This section searches 11 crystals of two elements for an elastic constant C11 of 389 GPa, with a tolerance of 20 GPa. The elastic constant C11 is calculated for each candidate in turn, with rVV10 in Quantum ESPRESSO. The candidates and their mean nearest-neighbour distance, as found in earlier calculations, are as follows.

| candidate | mean nearest-neighbour distance (Å) |
|---|---|
| ScN (rock salt) | 2.26 |
| MoSe2 (P6_3/mmc) | 2.57 |
| Li3Sb (Fm-3m) | 2.85 |
| Li3Bi (Fm-3m) | 2.92 |
| ZrN (rock salt) | 2.31 |
| BP (P6_3/mmc) | 1.86 |
| MgS (zinc blende) | 2.46 |
| AlN (P-6m2) | 1.82 |
| BN (P-6m2) | 1.45 |
| ZrSi (rock salt) | 2.71 |
| LaMg (CsCl type) | 3.43 |

Among crystals of two elements, a larger mean nearest-neighbour distance has mostly gone with a lower elastic constant C11 in earlier results, and the search uses this as a guide.

First, LaMg is calculated. Its elastic constant C11 is 49 GPa.

Too low, so MoSe2 is tried next, with a smaller mean nearest-neighbour distance of 2.57 Å. Its result is 162 GPa.

That is too low, so a crystal with a smaller mean nearest-neighbour distance comes next: ScN, whose mean nearest-neighbour distance is 2.26 Å. It gives 387 GPa.

That matches the target of 389 GPa, and the search stops with this crystal.